The question is at which share of Zr replaced by Hf the distance to the site's neighbours of ZrH (P4_2/mmc) reaches 2.017 Å, within 0.004 Å. Calculations with PBEsol in SIESTA answer it. Runs can be carried out at 0, 6.25, 12.5 and 25 % and at no other settings.

We begin with a run at 6.25 %. This gives 2.007 Å. The value so far is too low. The direction of change is not yet known. A run at 25 % is made to find it. It gives 2.003 Å.

The direction was wrong. The next run goes the other way, to 0 %. It gives 2.029 Å. Settings 0 % and 6.25 % sit next to each other in the range. Their results bracket the target of 2.017 Å. Yet both are outside the tolerance. We report 6.25 % as the closest, with 2.007 Å. A linear estimate between them gives about 3.4 %.